Search among films with (11-20) faces by ionisation energy

Sought is the one among 10 films with (11-20) faces whose ionisation energy equals 4.36 eV within 0.09 eV. Each candidate is calculated in turn with PBE using CP2K 2026.2. Geometries come from an earlier relaxation with PBEsol. Known values of band gap, from earlier calculations, are collected in the table below for all candidates.

```
candidate         crystal structure              film  band gap (eV)
SrCuSb(11-20)              P6_3/mmc             8.9 Å            0.8
AlInP2(11-20)                   R3m             8.0 Å            1.5
Zn3CdHgS5(11-20)                R3m             3.9 Å            2.3
MgZnO2(11-20)                   R3m             9.7 Å            1.9
SiGe2C(11-20)                  P3m1             3.5 Å            0.4
VAlC2(11-20)                    R3m             9.8 Å            0.8
Ge(11-20)                       R-3  11.1 Å, H-capped            0.3
HgCdTe2(11-20)                 P3m1             6.9 Å            1.5
Li2NbBiO6(11-20)                R-3            10.4 Å            1.0
K2ZnCdBi2(11-20)              P-6m2             7.2 Å            0.2
```

Guiding the choice is a trend seen in earlier results for films with (11-20) faces: a larger band gap mostly goes with a higher ionisation energy.

For SiGe2C(11-20), the first candidate, the result is 4.91 eV. Since the result is too high, the next candidate has a smaller band gap. K2ZnCdBi2(11-20), with 0.2 eV, gives 3.68 eV. Linear estimate from the last two results: a band gap of about 0.3 eV. Nearest among those left is Ge(11-20) with 0.3 eV. Its result is 4.32 eV. The target of 4.36 eV is met within the tolerance by this crystal, and no further candidates are needed.